Question: at what strain along [001] under uniaxial stress is the minimum direct gap of Ga2InN3 (I-4m2) equal to 0.551 eV, within 0.006 eV? Method: PBE calculations with GPAW. Only the settings -2, -1, 0, +1 and +2 % are available for runs.

The search begins at 0 %, which gives 0.520 eV. We are too low, and a single run says nothing about the direction. So we also run at +2 %, which gives 0.453 eV.

A linear estimate from the last two runs points to about -0.9 %, so we run at -1 %, the closest setting, and get 0.550 eV. That is close enough to the target of 0.551 eV, and we are done after three runs.

The runs described above appear below in the same order as they were made.

```
strain (%),minimum direct gap (eV)
0,0.520
2,0.453
-1,0.550
```